**Finding the biaxial strain in the (10-10) plane that gives SiGe (wurtzite) a target mean nearest-neighbour distance**

The question is at which biaxial strain in the (10-10) plane the mean nearest-neighbour distance of SiGe (wurtzite) reaches 2.399 Å, within 0.001 Å. I answered it with Tersoff calculations in LAMMPS. For this one, runs can be done at 0, +0.8, +1.6 and +2.4 % and nowhere in between.

The first run, at +0.8 %, gives 2.403 Å. The value so far is too high. Since stretching a crystal usually moves its atoms apart, the next setting to try is 0 %, and that gives 2.400 Å. The result is within the tolerance around the target, which ends the search after two runs.